At which strain along [110] under uniaxial stress would the density of Al2SbAs (P4/mmm) come to 4.93 g/cm³, within 0.01 g/cm³? This was determined by r2SCAN calculations in the unnamed code. Calculations could be carried out only at -1.2, 0, +1.2 and +2.4 %.

A first calculation was made at 0 %. The result was 4.95 g/cm³. The current value was too high, and stretching a crystal usually lowers its density. Accordingly, +1.2 % was chosen as the next setting. Its run gave 4.92 g/cm³.

With the result within the tolerance around the target of 4.93 g/cm³, the search was complete after two runs. Interpolating between the runs, exactly 4.93 g/cm³ would have been reached at about +0.80 %.